The question addressed is at which biaxial strain in the (10-10) plane the minimum direct gap of InAgO2 (R-3m) reaches 1.047 eV, within 0.020 eV. This is answered by PBEsol calculations in the unnamed plane-wave code. Calculations can be carried out only at the following settings: -3.6, -2.4, -1.2 and 0 %.

A first run was made at -3.6 %, giving 1.249 eV. As the value from the first run, made at the edge of the available settings, was too high, only settings on one side are left to be considered. The run with -2.4 % gives 1.169 eV. Since the last step moved in the right direction but fell short, a run further on, at 0 %, was made and gave 1.011 eV. The target lies between the results at -2.4 % and 0 %, so -1.2 % was tried next. It gave 1.090 eV. Between the neighbouring settings -1.2 % and 0 %, the results pass the target of 1.047 eV, yet neither is within the tolerance. It is estimated by linear interpolation that the target is reached at about -0.5 %. The closest value obtained is 1.011 eV, with 0 %.